The aim is to find the pressure for which CsCl (rock salt) has a density of 3.499 g/cm³, to within 0.030 g/cm³. Calculations with PBE, carried out in CP2K, serve this purpose. Only the settings 0, 1, 2, 3 and 4 GPa are accessible to calculation.

The first run, at 0 GPa, gives 3.108 g/cm³. It is known that pressure raises the density. As the value at this stage is too low, the search proceeds to 2 GPa, which gives 3.509 g/cm³. This agrees with the target within the tolerance, so no further calculation is required. Interpolating between the calculated points, the target of exactly 3.499 g/cm³ would be reached at approximately 1.95 GPa.